For YAlO3 (R32), the lattice parameter a should come to 5.3849 Å, within 0.0030 Å, and the task is to find the pressure that does this. Calculations are made with PBE in SIESTA 5.4.2. For reference, the settings that can be run are 0, 2, 4, 6 and 8 GPa. Values in between cannot be computed directly.

The run at 4 GPa comes out at 5.3699 Å. The value so far is too low. Since pressure usually shortens the lattice parameters, the next run moves to 0 GPa, which gives 5.4007 Å. Linearly, the last two runs point to about 2.1 GPa. The run at 2 GPa, as close as the settings allow, gives 5.3842 Å. That is close enough to the target of 5.3849 Å, and the search stops after three runs.

The table below lists all runs described above, in the order in which they were made.

```
pressure (GPa)   a (Å)
4               5.3699
0               5.4007
2               5.3842
```